Among 8 crystals of three elements, one with an elastic constant C33 of 39.30 GPa within 8.00 GPa is searched for. Each candidate is calculated in turn with PBE using the unnamed plane-wave code. The table below lists the volume per atom of every candidate, as obtained in earlier calculations.

\begin{tabular}{lrr}
\hline
candidate & structure & volume per atom (Å³) \\
\hline
TaAlCu2 & P4mm & 14.24 \\
Ga5As2P3 & R3m & 21.96 \\
VBO3 & R-3c & 9.10 \\
ScPS4 & I-4 & 25.61 \\
NaTaO3 & R-3 & 13.34 \\
Mg3Zn2O5 & R-3m & 9.83 \\
CdZnS2 & P3m1 & 23.02 \\
ScInO3 & R32 & 12.59 \\
\hline
\end{tabular}

Among crystals of three elements, a larger volume per atom has mostly been found together with a lower elastic constant C33 in earlier calculations, and the search is guided accordingly. The first candidate is ScPS4, with an elastic constant C33 of 11.04 GPa. The result is too low. Ga5As2P3, whose volume per atom is smaller at 21.96 Å³, follows and gives 149.15 GPa. A straight line through the last two results puts the target at a volume per atom of about 24.86 Å³. CdZnS2 comes nearest among those left (23.02 Å³) and gives 113.76 GPa. No crystal meeting the target of 39.30 GPa was found. The results and the search rule place the required volume per atom in the interval from 23.02 Å³ to 25.61 Å³, and this interval is not reached by any candidate not yet computed. The result closest to it was that of ScPS4, with 11.04 GPa.